The aim is to find the share of Pd replaced by Ir at which Pd (fcc) has a mean nearest-neighbour distance of 2.746 Å, to within 0.001 Å. Calculations were carried out with PBE in ABINIT 10.8.3. The setting may take the values 0, 25, 50, 75 and 100 % and no others.

The search begins at 100 %, where the result is 2.736 Å. The value from the first run, taken at an end of the range, was too low. Since the search cannot go further in that direction, it proceeds to 50 %, where the value is 2.749 Å. As 50 % and 100 % enclose the target, the search continues at 75 %, where the value is 2.746 Å. This result is close enough to the target, within the stated tolerance, and the search ends at this point.

The table below lists each run described above, in the sequence in which it was performed.

```
share replaced (%),mean nearest-neighbour distance (Å)
100,2.736
50,2.749
75,2.746
```